Using the unnamed code with PBE, band gap is calculated candidate by candidate to find which of 10 crystals that contain caesium reaches 4.56 eV within 0.20 eV.

As a starting point, the table below gives the formation energy of each candidate from earlier calculations.

```json
[
  {"candidate": "CsMnAs2Te7", "structure": "C2", "formation energy (eV/atom)": -0.1480},
  {"candidate": "Cs2Sn2I3Cl3", "structure": "P-4m2", "formation energy (eV/atom)": -1.2343},
  {"candidate": "CsLiWO4", "structure": "F-43m", "formation energy (eV/atom)": -2.2927},
  {"candidate": "CsKPdBr4", "structure": "Pmmm", "formation energy (eV/atom)": -1.2866},
  {"candidate": "CsTlSnF6", "structure": "P3m1", "formation energy (eV/atom)": -2.5051},
  {"candidate": "CsYZn8", "structure": "C2/m", "formation energy (eV/atom)": -0.0571},
  {"candidate": "CsNiAs2Te7", "structure": "C2", "formation energy (eV/atom)": -0.1159},
  {"candidate": "Cs5LiS6", "structure": "Amm2", "formation energy (eV/atom)": -0.8811},
  {"candidate": "CsAgO", "structure": "I4/mmm", "formation energy (eV/atom)": -0.7826},
  {"candidate": "CsRbPtBr3Cl3", "structure": "R3m", "formation energy (eV/atom)": -1.2163}
]
```

Within crystals that contain caesium, previous results link a higher formation energy mostly to a smaller band gap. The next candidate is chosen with this in mind.

1. We begin with CsAgO, obtaining 1.46 eV.
2. Since the value is too low, CsLiWO4 is tried next, having a lower formation energy of −2.2927 eV/atom. It yields 4.48 eV.

This crystal is the one sought, and the search ends after two runs.